I wanted to find, among 13 films that contain germanium, one with an ionisation energy of 5.15 eV give or take 0.03 eV. Each candidate was calculated in turn with r2SCAN+rVV10 in VASP 6.6.1. Before these calculations, the geometries had already been relaxed with r2SCAN.

For each candidate, the band gap is known from earlier calculations and is shown below.

```
candidate           crystal structure              film  band gap (eV)
SiGe(110)                 zinc blende   3.9 Å, H-capped          2.413
ZrGeO4(010)                    P2_1/c             9.3 Å          3.481
Si2GeSnC2(010)                     Cm             6.9 Å          0.353
GeSnN2(010)                      Ima2            11.5 Å          0.801
SiGe2(100)                       Imma   7.9 Å, H-capped          1.423
GeSb2Te2Se2(10-11)               R-3m            10.6 Å          0.204
Ge2Sn(100)                       C2/m  18.9 Å, H-capped          0.212
SiGe3(100)                       C2/m  19.5 Å, H-capped          0.913
GeSnTeSe(11-20)                   R3m             8.4 Å          0.931
SiGeSn(11-20)                    P3m1   8.3 Å, H-capped          1.281
Ge3Sn(11-20)                      R3m   4.2 Å, H-capped          1.940
GeSnSeS(11-20)                    R3m             8.0 Å          1.057
Ge2Sb2Te5(010)                     Cm            12.0 Å          0.611
```

I chose the next candidate using a trend from earlier results: for films that contain germanium, a larger band gap mostly means a higher ionisation energy.

I began with Si2GeSnC2(010). Its ionisation energy comes out at 4.94 eV. To bring the value up, Ge2Sb2Te5(010) is chosen for its larger band gap (0.611 eV). Result: 4.66 eV. That result for Ge2Sb2Te5(010) goes against the trend, so the band gap alone doesn't decide it. I continued from this point. To bring the value up, GeSnSeS(11-20) is chosen for its larger band gap (1.057 eV). Result: 4.94 eV. A straight line through the last two results puts the target at a band gap of about 1.391 eV. Of the candidates left, SiGe2(100) comes nearest with 1.423 eV, and it gives 4.64 eV. That result for SiGe2(100) goes against the trend, so the band gap alone doesn't decide it. I continued from this point. To bring the value up, Ge3Sn(11-20) is chosen for its larger band gap (1.940 eV). Result: 5.04 eV. The straight line through the last two points hits the target around a band gap of 2.082 eV. SiGe(110) is closest among the rest, with 2.413 eV, and gives 5.16 eV. So SiGe(110), at 5.16 eV, meets the target of 5.15 eV after six runs.